At which thickness of a film with (110) faces does the density of states near the Fermi level of MoSiGe (I4mm) reach 0.719 states/eV per atom, within 0.003 states/eV per atom? Calculations with PBEsol in SIESTA are used to answer this question. Relaxation of the crystal structures preceded these calculations and was carried out with PBE. Calculations are available only at the following settings: 4.6, 7, 9.3 and 11.6 Å.

A first calculation at 11.6 Å yields 0.552 states/eV per atom. With the extreme setting of the first run giving too low a result, every remaining candidate lay on a single side of it. Of these, 7 Å was tried next, and the calculation returned 0.718 states/eV per atom. The value is acceptably close to 0.719 states/eV per atom, and no further runs are required.